Among 9 films with (100) faces, one was sought with an electron affinity of 2.586 eV, within 0.060 eV. The PBEsol calculations, run in SIESTA, took one candidate at a time. The atomic positions and cells came from an earlier relaxation with HSE06. For each candidate, the band gap was known from previous calculations. These values are collected in the following table.

```
candidate         crystal structure    film  band gap (eV)
Zn3Hg2Se5(100)                 Imm2   4.1 Å            2.1
GaAg2BS4(100)                   I-4  11.0 Å            1.2
InAg2BS4(100)                   I-4  11.1 Å            1.3
LaZnPO(100)                  P4/nmm  10.0 Å            1.1
MgSn2Pb2Se5(100)               Imm2   8.3 Å            1.1
Ag2SiSe3(100)                Cmc2_1  12.0 Å            1.2
Sr2MgSb2(100)                Cmc2_1   9.5 Å            0.7
BaY2NiO5(100)                  Immm   3.7 Å            1.1
CdAg2SiTe4(100)               I-42m   6.3 Å            1.6
```

This rule held for films with (100) faces in earlier results: those with a larger band gap mostly had a larger electron affinity. It shaped the order of the search.

GaAg2BS4(100) was calculated first. Its electron affinity came to 4.361 eV.

Too high, and the search moved to a smaller band gap, choosing Sr2MgSb2(100) (0.7 eV), which gave 2.607 eV.

This settled it: Sr2MgSb2(100) reached 2.607 eV, meeting the target of 2.586 eV after two runs.